### Determination of the pressure that gave BaO (NiAs type) the wanted band gap

The objective was a band gap of 5.23 eV (tolerance 0.03 eV) for BaO (NiAs type), adjusted through the pressure. Runs were done in GPAW 26.7.0 with GLLB-SC. The geometries used were taken from prior relaxations with HSE06. The available runs covered 0, 4, 8, 12 and 16 GPa, and nothing in between or beyond.

The first run, at 8 GPa, gave 5.08 eV. The first value was below the target. A probe at 16 GPa was made next and yielded 4.82 eV. By linear estimate from the two latest runs, the target lay near 3.4 GPa. The next run used 4 GPa and gave 5.22 eV. The tolerance was met, and the search ended here.